## Biaxial strain in the (001) plane required for a given minimum direct gap of Al2SbAs (P-4m2)

The task is to determine the biaxial strain in the (001) plane at which the minimum direct gap of Al2SbAs (P-4m2) reaches 0.557 eV, within 0.004 eV. This is addressed by calculations with PBEsol in Quantum ESPRESSO. Only the following settings can be evaluated: -2, -1, 0, +1 and +2 %.

An initial run is made at +1 % and gives 0.636 eV. Since the result exceeds the target and the direction is not yet known, a further run is made at -1 %, giving 0.643 eV. The previous change moved away from the target. A run on the other side, at +2 %, gives 0.560 eV. The result is close enough to the target, and the search stops after three runs.